Goal: find, among 8 crystals that contain tungsten, a crystal whose formation energy is −1.39 eV/atom give or take 0.05 eV/atom. Method: PW91, code: Quantum ESPRESSO, one crystal per run. For every candidate we already know the mean atomic mass. It is listed below.

\begin{tabular}{lr}
\hline
candidate & mean atomic mass (u) \\
\hline
Cs2WCl6 (Fm-3m) & 74 \\
ZrWC2 (P-6m2) & 75 \\
TaW (Cmmm) & 182 \\
TaW (R-3m) & 182 \\
Rb2WCl6 (Fm-3m) & 63 \\
TaWMo (P3m1) & 154 \\
K2WCl6 (Fm-3m) & 53 \\
W2Si3Ge (Amm2) & 87 \\
\hline
\end{tabular}

A useful guide for crystals that contain tungsten: in earlier results, a higher mean atomic mass mostly came with a higher formation energy. We choose candidates with this in mind. First up is TaW (Cmmm), with a result of −0.06 eV/atom. Too high. The next candidate is ZrWC2, with a lower mean atomic mass of 75 u, and it gives −0.45 eV/atom. Above target, so we go to K2WCl6, whose mean atomic mass is lower at 53 u. Result: −1.39 eV/atom. This is within the tolerance, so the search ends with this crystal after three runs.